The aim of this search is to identify, among 10 films that contain mercury, one whose minimum direct gap equals 0.421 eV to within 0.050 eV. Each candidate was calculated individually with GPAW 26.7.0 at the PBEsol level.

The mean nearest-neighbour distance of each candidate, as known from earlier calculations, is listed in the table below.

| candidate | crystal structure | film | mean nearest-neighbour distance (Å) |
|---|---|---|---|
| ZnHgSeS(11-20) | P3m1 | 4.0 Å | 2.338 |
| RbHgSe(001) | – | 7 Å, Rb at the surface | 2.942 |
| MgHg2SeS2(100) | I-4m2 | 4.2 Å | 2.450 |
| HgS(10-10) | P3_221 | 11.9 Å | 2.360 |
| Hg3Te2Se(11-20) | P3m1 | 4.5 Å | 2.670 |
| HgTe(10-10) | wurtzite | 12.0 Å | 2.773 |
| ZnHgSe2(10-10) | P6_3mc | 7.2 Å | 2.448 |
| Cd2HgTeS2(11-20) | P3m1 | 6.4 Å | 2.534 |
| CdHgS2(100) | Pmn2_1 | 4.2 Å | 2.442 |
| MgHgSe2(11-20) | R3m | 8.6 Å | 2.554 |

Previous results for films that contain mercury show a general tendency for the minimum direct gap to be smaller when the mean nearest-neighbour distance is larger, and candidates were chosen with this in mind.

The first calculation, for CdHgS2(100), yields a minimum direct gap of 1.882 eV.

The value lies above the target. The next candidate, HgTe(10-10), has a larger mean nearest-neighbour distance of 2.773 Å and yields 0.421 eV.

The search thus ends with this crystal, whose value agrees with the target of 0.421 eV within the tolerance.